**Finding a wanted electron affinity among films that contain sulfur**

Among 14 films that contain sulfur, one is sought whose electron affinity equals 3.23 eV within 0.10 eV. Each candidate is calculated in turn with PBE in GPAW. Structural relaxation was done separately, with PBEsol, before the properties were calculated.

The following table summarizes the band gap of the candidates, as obtained in earlier calculations.

```
candidate	crystal structure	film	band gap (eV)
BiSI(010)	Pnma	4.2 Å	2.372
ZnHgSeS(11-20)	P3m1	4.0 Å	2.305
Ge2TeS(11-20)	R3m	10.0 Å	0.572
ScCuS2(11-20)	P3m1	7.4 Å	1.406
TiS2(110)	I-42d	5.7 Å	1.033
Hg3SeS2(100)	I-4m2	4.2 Å	1.300
PbSnS2(10-10)	R-3m	7.1 Å	0.736
Zn3Te2S(10-10)	–	11 Å, S at the surface	1.442
Na2Zn2S3(010)	P2_1/c	7.1 Å	2.435
BaSnS2(010)	P2_1/c	12.0 Å	1.768
MgZnS2(11-20)	R3m	5.8 Å	2.838
ScAgS2(11-20)	R3m	7.4 Å	1.665
GaInS3(10-10)	R32	7.4 Å	1.485
BeCdSeS(11-20)	R3m	3.9 Å	2.823
```

In earlier results for films that contain sulfur, those with a larger band gap mostly had a smaller electron affinity. The search relies on this trend when choosing candidates. Starting with BiSI(010), the search obtains an electron affinity of 3.74 eV. Since the result is above the target, a crystal with a larger band gap is chosen next. This is BeCdSeS(11-20), whose band gap is 2.823 eV, and its result is 3.43 eV. The result lies above the target, so the search turns to MgZnS2(11-20), whose band gap of 2.838 eV is larger. Its calculated value is 3.22 eV. This crystal meets the target of 3.23 eV within the tolerance, and the search ends after three runs.